# Results of the mean nearest-neighbour distance search over crystals of space group P2/m

To find which of 9 crystals of space group P2/m reaches a mean nearest-neighbour distance of 2.76 Å (within 0.03 Å), I calculated candidates one after the other using PET-MAD-S 1.6 in UPET 0.3.1.

Each candidate's mean atomic mass was known in advance:

| candidate | mean atomic mass (u) |
|---|---|
| Mg6ZnCdO8 | 28.23 |
| Sn4Pb2Te3Se3 | 125.75 |
| NaLaZn4P4 | 54.73 |
| TiTaRe2 | 150.31 |
| MgInTe2I | 104.25 |
| HfNbMo2N4 | 64.92 |
| Zr2TiMoN4 | 47.79 |
| Zr3Hf3CN5 | 74.27 |
| AlCu | 45.26 |

To choose, I relied on what earlier results show for crystals of space group P2/m: where the mean atomic mass is higher, the mean nearest-neighbour distance is mostly larger too.

1. The first candidate was Zr2TiMoN4, and its mean nearest-neighbour distance came out as 2.19 Å.
2. Since the result was too low, I moved to a crystal with a higher mean atomic mass, Sn4Pb2Te3Se3 (125.75 u), and got 3.09 Å.
3. A linear estimate from the last two results gives a mean atomic mass of about 97.16 u. The nearest candidate still left was MgInTe2I (104.25 u), which gave 2.88 Å.
4. To bring the value down, I chose Zr3Hf3CN5, with a lower mean atomic mass of 74.27 u, and it gave 2.27 Å.

The search has come to an end without a match. Going by the results so far and the rule that guided the search, the crystal we want should have a mean atomic mass between 74.27 u and 104.25 u, but none of the untried candidates falls in that range. The closest I got was MgInTe2I, at 2.88 Å.